# Finding a crystal with a given density among crystals with the cubic perovskite structure that contain oxygen

Using SevenNet-0 in SevenNet 0.13.0, we look through 11 crystals with the cubic perovskite structure that contain oxygen one by one for a density of 7.81 g/cm³, within 0.07 g/cm³. The mean atomic mass of all candidates is already available, as shown in the following table.

| candidate | mean atomic mass (u) |
|---|---|
| LaCrO3 | 48 |
| TaZnO3 | 59 |
| BaPbO3 | 79 |
| SrRuO3 | 47 |
| LaAlO3 | 43 |
| SrZrO3 | 45 |
| BaBiO3 | 79 |
| GeSnO3 | 48 |
| LaMnO3 | 48 |
| SrTaO3 | 63 |
| YCuO3 | 40 |

For crystals with the cubic perovskite structure that contain oxygen, previous results suggest that the density is usually higher when the mean atomic mass is higher. This steers the search.

The first candidate is YCuO3, and its density comes out as 6.15 g/cm³.

Too low, then, so we look for a higher mean atomic mass and pick TaZnO3 (59 u). The result is 7.65 g/cm³.

From a straight line through the last two results, the mean atomic mass we want is about 61 u. The nearest remaining candidate is SrTaO3 (63 u), giving 7.81 g/cm³.

That makes this the crystal we were after, and the search is complete.